Tuning the uniaxial stress of CdGeAs2 (I-42d) by strain along [110] under uniaxial stress

At which strain along [110] under uniaxial stress does the uniaxial stress of CdGeAs2 (I-42d) come to -2.8 GPa, within 0.3 GPa? Calculations with HSE06 in the unnamed code answer this. Runs are available only at the following settings: -3, -1.5, +1.5 and +3 %.

A first run at -1.5 % yields -1.3 GPa. At this point the value is too high. We know that more stretching needs more tensile stress. Following that, the next choice is -3 %, and the result is -2.7 GPa. That falls within the tolerance, which completes the search in two runs.